A search among crystals of three elements for a specified band gap

Among 15 crystals of three elements, a crystal with a band gap of 3.6 eV, within 0.3 eV, is sought. The candidates are calculated individually with G0W0@HSE06 in VASP. The crystal structures had been relaxed beforehand with HSE06.

The table below gives the known mean atomic mass for every candidate.

\begin{tabular}{lrr}
\hline
candidate & structure & mean atomic mass (u) \\
\hline
Li2CO3 & P6\_3/mmc & 12.3 \\
TiSiO4 & P6\_3mc & 23.3 \\
AlGa2N3 & P3m1 & 34.7 \\
Mg4Te3S & Cm & 64.0 \\
TiSnO3 & P4mm & 42.9 \\
KTlO & C2/m & 86.5 \\
ZnGeAs2 & I-42d & 72.0 \\
KNbO3 & cubic perovskite & 36.0 \\
Li2SiF6 & P321 & 17.3 \\
NbBiO4 & P2/c & 61.0 \\
CaTiS3 & I4/mcm & 36.8 \\
GaAuS2 & I-42d & 82.7 \\
W3MoO12 & I4mm & 52.5 \\
SiGeO4 & I-4 & 27.5 \\
NbInO4 & P2/c & 45.3 \\
\hline
\end{tabular}

Among crystals of three elements, a higher mean atomic mass has in earlier results mostly gone together with a smaller band gap. The search makes use of this tendency. The search starts with GaAuS2, and the result is 1.1 eV. The value lies below the target. Moving to a lower mean atomic mass, the next choice is Mg4Te3S (mean atomic mass: 64.0 u), with the result 3.4 eV. With this result inside the tolerance, the crystal is identified and the search stops.